Finding a crystal of the desired band gap among films that contain aluminium

In this section, 14 films that contain aluminium were searched for one with a band gap of 0.59 eV to within 0.07 eV. The runs were made one after another with r2SCAN in the unnamed code. For each candidate, the mean nearest-neighbour distance was available from previous calculations, as the table shows.

```
candidate	crystal structure	film	mean nearest-neighbour distance (Å)
K2NaAlF6(110)	Fm-3m	11.5 Å	2.02
Al6CuPt2(100)	I4/mmm	8.3 Å	2.48
Ti3Al2Mo(10-10)	P-3m1	7.7 Å	2.66
Th2Al(101)	–	9 Å, Al at the surface	3.05
Al2CuAsSe2(100)	I-4m2	7.9 Å	2.38
Al5SbAs3P(11-20)	R3m	8.1 Å	2.43
AlGaIn2P4(010)	Cm	6.1 Å	2.39
AlCu(100)	C2/m	6.0 Å	2.41
Al2CuAgTe4(100)	I-42m	6.1 Å	2.53
Ti4AlRu5(101)	P4/mmm	8.9 Å	2.49
LaAlSi2(11-20)	P-3m1	6.2 Å	2.60
AlCuO2(10-10)	P6_3/mmc	4.9 Å	1.83
Ba5LaAl4Si4(010)	–	10 Å, La at the surface	2.86
YAl2N3(100)	P2_1/m	11.1 Å	1.95
```

Among films that contain aluminium, a larger mean nearest-neighbour distance had mostly gone with a smaller band gap in earlier results. The choice of candidates followed this trend. The first crystal calculated was Ti4AlRu5(101). Its band gap came out at 0.00 eV. The result fell short of the target, and a candidate with a smaller mean nearest-neighbour distance was chosen, Al2CuAsSe2(100) at 2.38 Å. This gave 0.15 eV. A straight line through the two most recent results met the target at a mean nearest-neighbour distance of about 2.06 Å. Since K2NaAlF6(110) came nearest with 2.02 Å, it was taken next and gave 6.43 eV. The search ended without a match. Taken together with the rule that had guided it, the results indicated that the desired crystal would have its mean nearest-neighbour distance between 2.02 Å and 2.38 Å, yet none of the candidates still untried fell within that range. The nearest value obtained was that of Al2CuAsSe2(100), at 0.15 eV.